# Crystals that contain tellurium: matching a target band gap

Target: a band gap of 2.214 eV, within 0.070 eV. The candidates are 12 crystals that contain tellurium. Their band gap is calculated one by one with HSE06@PBE in GPAW 26.7.0. The crystal structures were relaxed beforehand with PBEsol. The mean atomic mass of every candidate is already known. It is listed below.

| candidate | structure | mean atomic mass (u) |
|---|---|---|
| KAlTe2 | I4/mcm | 80 |
| Ge3SnTe2Se2 | Cm | 94 |
| Sn2Pb3Te4Se | Cm | 145 |
| ZnBeTeS | Cm | 59 |
| Na2YTe2F | Cmmm | 68 |
| CdTe2 | Pa-3 | 123 |
| Pb4Te2SeS | P2/m | 149 |
| Li8Te3O | Pm-3m | 38 |
| LiInTe2 | I-42d | 94 |
| LiSbTeO | R3m | 68 |
| MgZnHg3Te5 | Cm | 133 |
| Cd3HgTe4 | Pm | 131 |

Earlier results cover crystals that contain tellurium. In them, a smaller band gap usually accompanies a higher mean atomic mass. That trend guides which candidate comes next.

The opening candidate is CdTe2, with a result of 0.958 eV. This lies below the target. The search moves to a lower mean atomic mass. The candidate is Na2YTe2F (68 u), and it gives 1.697 eV. Too low. The next pick is Li8Te3O, whose mean atomic mass is lower, at 38 u. The result is 2.226 eV. This is the crystal sought. The search is complete.